## Finding a crystal with a target minimum direct gap among crystals that contain selenium

We have 16 crystals that contain selenium and want one with a minimum direct gap of 1.01 eV, give or take 0.10 eV. Each candidate gets its own LDA calculation in CP2K. A prior relaxation with r2SCAN fixes the crystal structures used here. The mean atomic mass of every candidate is already known, as the table below lists.

```
candidate    structure  mean atomic mass (u)
Cd5SeS4            R3m                  76.9
Zn2CdSe3          P3m1                  80.0
Mg6TeSe3S2          Pm                  47.9
Mg4TeSeS2         P3m1                  46.0
Cs2Se             Pnma                 114.9
Cd5Te4Se           I-4                 115.1
Cd3Te2Se          Imm2                 111.9
Pb5Se2S3          R-3m                 129.0
Mg3Se2S          P-3m1                  43.8
ZrSnSe2S2          P-4                  72.0
CaSe         rock salt                  59.5
MgCd7Se2S6        P3m1                  72.6
Cd2SeS      I2_12_12_1                  84.0
K3NaSe2O8        P-3m1                  30.4
YInTeSe           Ima2                 102.6
Y2CdSe4         spinel                  86.6
```

Among crystals that contain selenium, a higher mean atomic mass mostly goes with a smaller minimum direct gap, according to earlier results. The search uses this to pick its next candidate.

The first candidate is Cd5SeS4, and its minimum direct gap comes out at 0.44 eV.

Too low. We turn to CaSe, whose mean atomic mass is lower at 59.5 u, and obtain 2.89 eV.

A straight line through the last two results puts the target at a mean atomic mass of about 72.9 u. Of the remaining candidates, MgCd7Se2S6 comes nearest with 72.6 u, and it gives 0.54 eV.

Drawing a straight line through the latest two points, we expect the target at a mean atomic mass of about 70.0 u. ZrSnSe2S2, with 72.0 u, is the nearest choice and returns 1.03 eV.

The result meets the target of 1.01 eV, so this crystal is the answer.